Which pressure gives TaNbC2 (P-6m2) a density of 9.947 g/cm³, within 0.030 g/cm³? We answer this with PBEsol calculations in VASP 6.6.1. Runs are available at 0, 5, 10 and 20 GPa and at no other setting, so the answer must be one of these.

We start with 5 GPa and obtain 9.769 g/cm³.

The value so far is too low. Since pressure raises the density, we move to 20 GPa, which gives 10.258 g/cm³.

The last two runs, joined by a straight line, put the target at about 10.5 GPa. We take 10 GPa as the nearest setting and find 9.940 g/cm³.

This is within the tolerance, so the search stops here.